Crystals of space group I4/mmm that contain nitrogen with a given formation energy

The search seeks, among 8 crystals of space group I4/mmm that contain nitrogen, one with a formation energy of -1.674 eV/atom to within 0.050 eV/atom, calculating each candidate in turn with LDA in CP2K 2026.2. The mean nearest-neighbour distance of each candidate, known from earlier calculations, is listed below.

| candidate | mean nearest-neighbour distance (Å) |
|---|---|
| Sc2GaN3 | 2.140 |
| Sc2AlN3 | 2.074 |
| Al2InN3 | 2.003 |
| Y2InN3 | 2.342 |
| Ca2ZnN2 | 2.028 |
| Ga2InN3 | 2.071 |
| Sc2InN3 | 2.195 |
| YSc2N3 | 2.195 |

The choice is guided by earlier results for crystals of space group I4/mmm that contain nitrogen, in which the formation energy is mostly lower where the mean nearest-neighbour distance is larger.

The first candidate, Ca2ZnN2, gives a formation energy of -1.000 eV/atom.

The value is too high. Sc2GaN3 is calculated next, because its mean nearest-neighbour distance of 2.140 Å is larger. The result is -1.672 eV/atom.

This crystal meets the criterion, and the search concludes after two runs.